**Selection by longitudinal speed of sound among crystals of space group P4mm**

The aim is to find which of 10 crystals of space group P4mm has a longitudinal speed of sound of 4.333 km/s, within 0.090 km/s. The longitudinal speed of sound is calculated for one candidate at a time with MACE-MPA-0 in MACE.

The volume per atom of each candidate, known from earlier calculations, is listed in the following table.

| candidate | volume per atom (Å³) |
|---|---|
| CeCu2BiSe2O2 | 17.8 |
| TaNbRu3W | 15.7 |
| FeCoNi2 | 11.2 |
| TaAl3Rh2 | 14.6 |
| Fe2Ni3Pt3 | 13.2 |
| TiAlCoRh | 13.4 |
| SrZrAl4Pd4 | 18.7 |
| NiPd | 13.3 |
| NiPdGe2 | 14.8 |
| BaZrAl4Au4 | 20.7 |

Among crystals of space group P4mm, earlier calculations indicate that those with a larger volume per atom generally have a lower longitudinal speed of sound, and the selection was made on this basis.

Starting with TiAlCoRh, the calculated value is 6.309 km/s. To lower the result, a candidate with a larger volume per atom is selected: SrZrAl4Pd4 (18.7 Å³), giving 4.394 km/s. As the result lies within the tolerance, the search ended with this crystal.